Using HSE06 in VASP, we will search for the pressure at which the band gap of In2AsP (P-4m2) comes to 1.139 eV, allowing a deviation of 0.009 eV. For the geometry, the structures were taken as relaxed earlier with PBEsol. Keep in mind that runs can only be done at the following settings: 0, 0.5, 1 and 2 GPa.

Our first try is at 0 GPa, and it gives 0.963 eV. At this point the search has one direction open: the first run used an end setting and its value was too low. So 0.5 GPa is next, and it gives 1.009 eV. A straight line through the last two runs reaches the target at about 1.91 GPa. The nearest available setting is 2 GPa, which gives 1.140 eV. That is within the tolerance of the target, so the search is finished.

The table below lists every run described above, in the order in which it was made.

```
pressure (GPa)  band gap (eV)
0                       0.963
0.5                     1.009
2                       1.140
```